The aim is to find the biaxial strain in the (0001) plane at which the volume per atom of GeSn (R-3m) reaches 29.00 Å³, to within 0.06 Å³. This is determined from calculations with r2SCAN in GPAW. Runs can be carried out at 0, +1, +2 and +3 %, and nowhere in between.

The search begins at +2 %, which gives 29.89 Å³. At this stage the result is too high. It is known that stretching a crystal usually gives it more volume, so the search moved to 0 %, which gave 29.03 Å³. That is close enough to the target of 29.00 Å³, and the search stops after two runs.